The question was at which strain along [001] under uniaxial stress the transverse strain of Na2SrGeS4 (I-42m) would be 0.7 %, with a tolerance of 0.1 %. It was answered by runs with r2SCAN in VASP. At no setting other than -3, -1.5, +1.5 and +3 % was a run possible.

The search began at +3 %, where the calculation gave -0.8 %. The value so far was too low. Since a crystal that is stretched in one direction usually shrinks across it, the next run used +1.5 %, which gave -0.4 %. A straight line through the last two runs reached the target at about -2.6 %. The nearest available setting, -3 %, gave 0.8 %. With this value inside the tolerance, the search was complete after three runs.